# Adjusting the biaxial strain in the (001) plane to set the mean nearest-neighbour distance of LiHO (P4/nmm)

The question here is which biaxial strain in the (001) plane brings the mean nearest-neighbour distance of LiHO (P4/nmm) to 1.291 Å within 0.001 Å, and we address it with PET-OMat-S+D3(BJ) in UPET 0.3.1. Runs were possible at -1, 0, +1 and +2 % and at no other settings, which limits the question to these points.

Starting at 0 %, the calculation returns 1.294 Å.

The value so far was too high. Because stretching a crystal usually moves its atoms apart, the next run used -1 %, which gave 1.290 Å.

The result falls within the tolerance, which ends the search after two runs.

Between the calculated points, a value of exactly 1.291 Å would correspond to about -0.75 %.